Which of 13 crystals of space group I-4 has a Debye temperature of 199 K, within 20 K? We calculate the Debye temperature for one candidate at a time with MACE-MPA-0 in MACE. The following table gives the mean nearest-neighbour distance of the candidates, taken from earlier calculations.

| candidate | mean nearest-neighbour distance (Å) |
|---|---|
| MgZn4S5 | 2.3691 |
| AlPO4 | 1.5732 |
| GaPO4 | 1.5957 |
| LiAgB2Se4 | 2.2306 |
| TiAlAgTe4 | 2.6731 |
| BPO4 | 1.4829 |
| ScTaGe2O8 | 1.8469 |
| In2CdS4 | 2.5126 |
| ZrHfGe2O8 | 1.8557 |
| Be2SiSnP4 | 2.2340 |
| Si4GeC5 | 1.9090 |
| HfZn4SiO8 | 1.8513 |
| AlGa4N5 | 1.9336 |

For crystals of space group I-4, earlier results link a larger mean nearest-neighbour distance to a lower Debye temperature in most cases. The choice of candidates follows this rule. The first candidate is Be2SiSnP4. Its Debye temperature comes out as 474 K. The value is too high. TiAlAgTe4, with a larger mean nearest-neighbour distance of 2.6731 Å, comes next and gives 124 K. A straight line through the last two results puts the target at a mean nearest-neighbour distance of about 2.5790 Å. Of those left, In2CdS4 comes nearest (2.5126 Å), and it gives 224 K. The search ends without a match. Based on the results so far and the search rule, the wanted crystal should have a mean nearest-neighbour distance between 2.5126 Å and 2.6731 Å, but none of the untried candidates falls in that range. The closest result came from In2CdS4, with 224 K.